To find which of 11 crystals that contain oxygen reaches a maximum zone-centre phonon frequency without LO shift of 536.1 cm⁻¹ within 100.0 cm⁻¹, the candidates are calculated one by one with PBE+D3(BJ) in the unnamed plane-wave code.

Listed in the following table is the volume per atom of each candidate, as obtained in earlier calculations.

```
candidate      structure  volume per atom (Å³)
Bi2SCl2O           P-4m2                 21.66
Bi2SI2O            P-4m2                 26.72
Bi4S3O3               C2                 20.75
ZrPbBr2O2           P4mm                 20.47
Sb4S3O3               C2                 21.60
WMoO4              P-6m2                 11.49
LiH3CO3           Pna2_1                  9.57
V2Mo2O11            R-3m                 14.09
AlCuO2            P4/mmm                 10.50
MgZnH4O4            C2/m                  8.06
Sr2CaCu2Sb2O8     I4/mmm                 14.11
```

As earlier results for crystals that contain oxygen show, those with a larger volume per atom tend to have a lower maximum zone-centre phonon frequency without LO shift, which serves as a guide in choosing candidates.

The first candidate is WMoO4, with a maximum zone-centre phonon frequency without LO shift of 722.1 cm⁻¹. Too high a result points to a larger volume per atom, and V2Mo2O11, at 14.09 Å³, is calculated next, yielding 991.6 cm⁻¹. Contrary to expectation, the value for V2Mo2O11 moves away from the target. Clearly volume per atom is not the only factor, and the search continues. Next comes Sr2CaCu2Sb2O8, chosen for its larger volume per atom of 14.11 Å³ because the last result was too high, and it yields 719.8 cm⁻¹. With the value too high, ZrPbBr2O2 follows, having a larger volume per atom of 20.47 Å³. It gives 506.3 cm⁻¹. Here the tolerance is met, and this crystal is the one that was looked for.